This search looks for the biaxial strain in the (10-10) plane that gives BaO (NiAs type) a density of 6.54 g/cm³, within 0.01 g/cm³. All runs use PBEsol in VASP 6.6.1. Calculations can be done for -3, -2, -1 and 0 % and for no other settings.

First setting 0 %. The value comes out as 6.41 g/cm³. The value so far is too low. It is known that stretching a crystal usually lowers its density. So the next setting is -1 %. It gives 6.48 g/cm³. By a straight line through the last two results, the target lies near -1.9 %. -2 % is the closest setting available. It yields 6.55 g/cm³. This is within the tolerance. The search ends here.